Calculations with EAM in LAMMPS 22 Jul 2025 are used to determine the thickness of a film with (110) faces at which CoAu (P4/mmm) attains a mean nearest-neighbour distance of 2.614 Å, to within 0.002 Å. Only the settings 3.9, 5.9, 7.8 and 9.8 Å are open to calculation, which means that the value in question has to be located within this fixed set.

We begin at 7.8 Å, where the calculation gives 2.619 Å. As the result is too high and one run is not enough to tell the direction, we try 9.8 Å next, which gives 2.630 Å. As the result has moved away from the target, the search turns back to 5.9 Å, on the other side, where the result is 2.613 Å. This meets the target 2.614 Å within the tolerance, which concludes the search after three runs.